To answer at which biaxial strain in the (001) plane the maximum zone-centre phonon frequency without LO shift of ZnSe (zinc blende) reaches 205.84 cm⁻¹ within 0.50 cm⁻¹, runs with PBEsol in VASP 6.6.1 are carried out. Only the settings -1.5, -0.75, 0, +0.75 and +1.5 % were available for the runs.

A first run is made at 0 % and gives 209.71 cm⁻¹. Since the value is too high and one run alone cannot show the direction, a second run follows at +0.75 %, giving 207.67 cm⁻¹. The last two runs, joined by a straight line, place the target at about +1.42 %. At +1.5 %, the nearest setting to that, the result is 205.56 cm⁻¹. This is within the tolerance, so the search ends here.